The biaxial strain in the (110) plane at which the density of ZnSiAs2 (I-42d) reaches 4.951 g/cm³, within 0.010 g/cm³, is sought. It is determined by calculations with PET-OMat-S+D3(BJ) in UPET. No settings other than -3.6, -2.4, -1.2 and 0 % are available for runs.

Starting at -2.4 %, the calculation yields 4.875 g/cm³. So far the value is too low. It is known that stretching a crystal usually lowers its density, and the search is therefore moved to -3.6 %, where 4.944 g/cm³ results. The tolerance is met, and no further runs are needed. In all, two runs were made.